**GaAl3N4 (Pm-3m): search over pressure for a target volume per atom**

Using PBEsol in VASP, I vary the pressure until the volume per atom of GaAl3N4 (Pm-3m) is 8.23 Å³ to within 0.02 Å³. The settings open to me are 0, 3, 6, 9 and 12 GPa, and nothing else.

I started at 0 GPa and got 8.58 Å³. Result is too high. From physics, pressure lowers the volume per atom. Next I ran 3 GPa, and it gave 8.49 Å³. A straight line through the last two runs reaches the target at about 11.7 GPa. The nearest setting available is 12 GPa, which gives 8.22 Å³. That matches 8.23 Å³ within tolerance. Done.

Below is each run I described above, listed in the order of running.

```
pressure (GPa)  volume per atom (Å³)
0                               8.58
3                               8.49
12                              8.22
```